The aim was to identify which of 12 crystals that contain titanium had a maximum zone-centre phonon frequency without LO shift of 776 cm⁻¹ within 30 cm⁻¹. Candidates were calculated one after the other with PBEsol in VASP. Earlier calculations had provided the mean nearest-neighbour distance for every candidate, as summarised in the following table.

```json
[
  {"candidate": "Ba2HfTiO6 (P4mm)", "mean nearest-neighbour distance (Å)": 2.14},
  {"candidate": "ZrTiN2 (P-6m2)", "mean nearest-neighbour distance (Å)": 2.18},
  {"candidate": "ZrTiPd2Sn2 (P-4m2)", "mean nearest-neighbour distance (Å)": 2.69},
  {"candidate": "TiCl2 (fluorite)", "mean nearest-neighbour distance (Å)": 2.65},
  {"candidate": "TiSi2SnO8 (Immm)", "mean nearest-neighbour distance (Å)": 1.83},
  {"candidate": "BaTi2SnO6 (Fm-3m)", "mean nearest-neighbour distance (Å)": 2.14},
  {"candidate": "TiCu (WC type)", "mean nearest-neighbour distance (Å)": 2.65},
  {"candidate": "TiGeO4 (F-43m)", "mean nearest-neighbour distance (Å)": 1.75},
  {"candidate": "TiTaW2 (P4/mmm)", "mean nearest-neighbour distance (Å)": 2.75},
  {"candidate": "TiAu (P4/nmm)", "mean nearest-neighbour distance (Å)": 2.70},
  {"candidate": "TiS2 (Fd-3m)", "mean nearest-neighbour distance (Å)": 2.40},
  {"candidate": "TiSi4GeN8 (F-43m)", "mean nearest-neighbour distance (Å)": 1.89}
]
```

Previous results on crystals that contain titanium showed the mean nearest-neighbour distance and the maximum zone-centre phonon frequency without LO shift mostly moving in opposite directions, those with a larger mean nearest-neighbour distance having a lower maximum zone-centre phonon frequency without LO shift. This guided the search.

1. The search started with TiSi2SnO8 and obtained 838 cm⁻¹.
2. This result was too high, so a crystal with a larger mean nearest-neighbour distance was taken next: TiSi4GeN8, with 1.89 Å, gave 951 cm⁻¹.
3. The value for TiSi4GeN8 did not follow the rule of thumb and lay further from the target. The mean nearest-neighbour distance alone thus did not decide the outcome, and the search proceeded. To lower the result, we selected Ba2HfTiO6, whose mean nearest-neighbour distance of 2.14 Å was larger, and obtained 754 cm⁻¹.

With 754 cm⁻¹, Ba2HfTiO6 satisfied the target, and the search ended after three runs.